We seek the strain along [001] under uniaxial stress that brings the minimum direct gap of Ga5InAs3P3 (Pm) to 0.593 eV. The tolerance is 0.009 eV. Calculations use PBEsol in GPAW 26.7.0. Calculations are available only at 0, +1, +2 and +3 %.

The search begins at 0 %, with a result of 0.648 eV. The search began at an end of the available settings. That result exceeds the target. The next candidate is +1 %, on the only side left. It yields 0.590 eV. The result lies within the tolerance. The search ends after two runs.